# Finding a crystal with the wanted minimum direct gap among crystals that contain tin

I was looking for one among 16 crystals that contain tin with a minimum direct gap of 2.93 eV, to within 0.10 eV. Each candidate was calculated in turn in VASP using SCAN.

The table below lists the mean nearest-neighbour distance of each candidate, taken from earlier calculations.

```
candidate                  mean nearest-neighbour distance (Å)
SnSiO4 (Pmn2_1)                                           1.85
SnSiO4 (Cmmm)                                             1.83
Sn3N4 (P6_3/m)                                            2.03
Si2GeSnO8 (Cmmm)                                          1.82
Si3SnO8 (Cmmm)                                            1.80
HfGe2SnO8 (Cmmm)                                          1.93
Si4Ge5Sn (I-4m2)                                          2.43
ZrTiSn2O6 (P4mm)                                          2.02
ZrSnO3 (cubic perovskite)                                 2.24
Si4SnC5 (P3m1)                                            1.90
KYSn2O6 (Amm2)                                            2.13
Ti2SnPbO6 (P4/mmm)                                        2.12
Sr2TiSnO6 (P4/mmm)                                        2.13
SiSn (P-6m2)                                              2.48
HfSn3O8 (P-42m)                                           2.02
SrTi2SnO6 (P4/mmm)                                        2.11
```

Earlier results for crystals that contain tin showed that those with a larger mean nearest-neighbour distance mostly had a smaller minimum direct gap, so I used that to guide the choice. My first pick was Ti2SnPbO6, with a result of 1.60 eV. That was too low, so I took a crystal with a smaller mean nearest-neighbour distance next: SnSiO4 (Pmn2_1), with a mean nearest-neighbour distance of 1.85 Å. It gave 2.81 eV. A linear estimate from the previous two results put the target at a mean nearest-neighbour distance near 1.82 Å. Next was Si2GeSnO8, whose mean nearest-neighbour distance of 1.82 Å was the closest left, and it came out at 3.28 eV. Since the value was too high, I went for SnSiO4 (Cmmm), with a larger mean nearest-neighbour distance of 1.83 Å. It came out at 2.95 eV. With this crystal inside the tolerance, the search was complete after four runs.